This search uses r2SCAN in GPAW to find out at which biaxial strain in its plane the film height of In2SeS (single layer) comes to 5.18 Å, within 0.01 Å. The available settings are limited to -1.2, 0, +1.2 and +2.4 %.

The search opens with a run at 0 %. The result is 5.23 Å. Since the result is above the target and one run cannot show the way, the next run is at -1.2 %. It comes out at 5.28 Å. The last two runs, joined by a straight line, suggest about +1.2 %. At +1.2 %, the nearest setting on offer, the result is 5.18 Å. That is within tolerance of the target, so the search stops here after three runs.